The target is a density of 5.576 g/cm³ for MgCd2HgSe4 (I-42m), with a tolerance of 0.008 g/cm³. The setting varied is biaxial strain in the (001) plane. Each run is an r2SCAN calculation in the unnamed plane-wave code. Runs are available only at -2.4, -1.2, 0, +1.2 and +2.4 %.

First run: 5.699 g/cm³ at −2.4 %. The value so far is too high. It is known that stretching a crystal usually lowers its density. The next setting is therefore −1.2 %. It gives 5.651 g/cm³. A linear estimate from the last two runs puts the target near +0.7 %. The run is made at +1.2 %, the closest available setting. The result is 5.574 g/cm³. That is within the allowed distance from 5.576 g/cm³. The search is complete.